### A search over the strain along [100] under uniaxial stress for a target band gap of GaInS3 (Cmc2_1)

The task is to find the strain along [100] under uniaxial stress that brings the band gap of GaInS3 (Cmc2_1) to 2.339 eV, within 0.006 eV. Each run is a calculation with r2SCAN+D3(BJ)-ATM in the unnamed plane-wave code. Runs are possible at -3, -2, -1 and 0 %, and at no other setting.

At 0 %, the starting point, the value is 2.291 eV. The value from the first run is too low. That run used the outermost setting, so nothing lies further in that direction. We therefore turn to -2 %, and obtain 2.384 eV. A straight line through the last two runs reaches the target at about -1.0 %. The nearest available setting is -1 %. It gives 2.340 eV. That value falls within the tolerance, and the search stops here.

The table gives every run from the steps above. Rows follow the order of calculation.

```
strain (%)  band gap (eV)
0                   2.291
-2                  2.384
-1                  2.340
```